## GaAs (zinc blende): the pressure that gives a chosen density

At which pressure does the density of GaAs (zinc blende) reach 5.318 g/cm³, within 0.007 g/cm³? Calculations with r2SCAN in GPAW answer this. Calculations can be done at 0, 0.5, 1, 1.5 and 2 GPa and at no other setting.

The search begins at 0 GPa, with a result of 5.245 g/cm³. It is known that pressure raises the density. With the current value too low, the search continues at 0.5 GPa, which yields 5.280 g/cm³. A straight line through the last two runs reaches the target at about 1.04 GPa. The nearest setting available is 1 GPa, which gives 5.314 g/cm³. The result lies close enough to 5.318 g/cm³, so the search stops after three runs.